Our target is a minimum direct gap of 0.586 eV for Si7Ge (Pmm2), within 0.004 eV, and the setting to vary is the pressure. Each run is a PBE calculation in FLEUR. Before any of these values were calculated, the structures were relaxed using PBEsol. Only certain settings are open to the calculations here, namely 0, 1, 2, 3 and 4 GPa.

We begin at 0 GPa, which yields 0.660 eV. The search began at an extreme setting, and the result came out too high. That leaves settings on one side only. Trying 1 GPa next gives 0.639 eV. That moved in the right direction but fell short, so we go further, to 2 GPa, and get 0.618 eV. The direction was right but the step too short, so the next run goes further, to 3 GPa, and yields 0.598 eV. A straight line through the last two runs reaches the target at about 3.6 GPa. The nearest available setting is 4 GPa, which gives 0.578 eV. The target of 0.586 eV falls in the gap between two neighbouring settings, 3 GPa and 4 GPa, and neither result is within the tolerance. The search therefore stops with 4 GPa as the closest, at 0.578 eV. Drawing a straight line between the two results suggests the target would be met at about 3.6 GPa.